## Identification of a crystal with the required effective electron mass among crystals of space group R-3m

Sought is the crystal among 9 crystals of space group R-3m with an effective electron mass of 1.062 mₑ, within 0.040 mₑ. The effective electron mass is calculated one candidate at a time with PW91 in SIESTA. Values of band gap already calculated for the candidates are collected in the following table.

\begin{tabular}{lr}
\hline
candidate & band gap (eV) \\
\hline
Mg6ZnSe7 & 1.2 \\
Y2Al5InN8 & 0.9 \\
La4Hf3TiO14 & 3.3 \\
NaBiSe2 & 1.1 \\
Mg2Ga3InO8 & 2.4 \\
Mg6ZnS7 & 1.9 \\
LiBiTe2 & 1.1 \\
La4HfTi3O14 & 3.0 \\
Y2Al3In3N8 & 1.4 \\
\hline
\end{tabular}

Among crystals of space group R-3m, a larger band gap has mostly been found together with a larger effective electron mass in earlier calculations, and the search is guided accordingly. First, Mg6ZnSe7 is calculated. Its effective electron mass is 0.313 mₑ. Since the value is too low, Mg2Ga3InO8 is calculated next for its larger band gap of 2.4 eV. The result is 0.256 mₑ. The result for Mg2Ga3InO8 moved away from the target, against the rule of thumb, so the band gap is not all that counts. The search is continued. Since the value is too low, La4Hf3TiO14 is calculated next for its larger band gap of 3.3 eV. The result is 2.268 mₑ. From a straight line through the two latest results, a band gap of about 2.8 eV is expected. Of the remaining crystals, La4HfTi3O14 (3.0 eV) is nearest, giving 1.076 mₑ. With four runs made in total, this crystal is identified as the one sought.